Search over biaxial strain in the (001) plane for a wanted density in W4Mo3 (Fmm2)

Goal: the biaxial strain in the (001) plane at which W4Mo3 (Fmm2) has a density of 15.68 g/cm³, within 0.01 g/cm³. Calculations with PET-OMAD-S in UPET 0.3.1. Runs are possible only at -1.5, -1, -0.5 and 0 %.

Run 1, at -1 %, gives 15.76 g/cm³. Value too high. Because stretching a crystal usually lowers its density, the search moves to -0.5 %. Result: 15.68 g/cm³. The target of 15.68 g/cm³ is met within tolerance, so the search stops here.